Which of 13 crystals that contain tin has a minimum direct gap of 0.770 eV, within 0.100 eV? I worked through them one at a time with LAK calculations in VASP. For the structures I used PBEsol relaxations done in advance, with a different method from the one used here.

The table below gives the known mean atomic mass of each candidate.

```
candidate             mean atomic mass (u)
Si7SnC8 (P3m1)                          26
HfSiSn2O8 (P2/m)                        48
ZrHfSn2O6 (P4/mmm)                      60
Si2SnO6 (C2)                            30
SnPbAs2 (I-42d)                        119
CaSnB2O6 (R-3)                          28
Ca2ZrSnO6 (Amm2)                        39
Ge3Sn3N8 (P-6)                          49
Cs4TiSnCl12 (P4/mmm)                    62
ZrHfSn2O6 (Fm-3m)                       60
SiGeSn (C2/m)                           73
Sr2ZrSnO6 (P4/mmm)                      48
Si5Ge5SnC (Cm)                          53
```

For crystals that contain tin, earlier results show that those with a higher mean atomic mass mostly have a smaller minimum direct gap, so I used that to guide the choice.

I began with Ge3Sn3N8. Its minimum direct gap comes out at 1.544 eV.

Since the value is too high, the next choice is Cs4TiSnCl12, whose mean atomic mass is higher at 62 u. The result is 2.838 eV.

That result for Cs4TiSnCl12 goes against the trend, so the mean atomic mass alone doesn't decide it. I continued from this point. With the value too high, the next candidate is SiGeSn, with a higher mean atomic mass (73 u). It yields 0.803 eV.

That matches 0.770 eV, so this is the crystal I was after, found in three runs.